The task is to find the biaxial strain in the (10-10) plane at which SrGaGeH (P3m1) has a maximum zone-centre phonon frequency without LO shift of 1156.48 cm⁻¹, to within 3.00 cm⁻¹. Calculations with PET-OMat-S+D3(BJ), run in UPET, are used for this. For this question, the available settings are -2, -1, 0, +1 and +2 % only.

At -2 %, the starting point, the result is 1182.52 cm⁻¹.

An extreme setting was used first, and the value it produced is above the target. Because no setting lies further out, the search proceeds inward to 0 %, which gives 1157.07 cm⁻¹. The target is reached within the tolerance after two runs, and the search ends here.